This problem asks for the biaxial strain in the (0001) plane that brings the density of Sb2Te3 (R-3m) to 6.496 g/cm³, within 0.010 g/cm³. Each run is a PBE+D3(BJ) calculation in VASP. A run may be performed at each of the settings -2, -1, 0, +1 and +2 %, but at no other setting.

The initial calculation at 0 % yields 6.614 g/cm³. With the value too high, the choice of the next setting follows from physics: stretching a crystal usually lowers its density. The run at +1 % gives 6.553 g/cm³. The straight line through the two most recent results meets the target at roughly +1.9 %. At +2 %, the nearest setting available, the result is 6.496 g/cm³. This result is acceptable within the tolerance, which ends the search.

A complete list of the runs, given in the order in which they were performed, is provided in the table below.

| strain (%) | density (g/cm³) |
|---|---|
| 0 | 6.614 |
| 1 | 6.553 |
| 2 | 6.496 |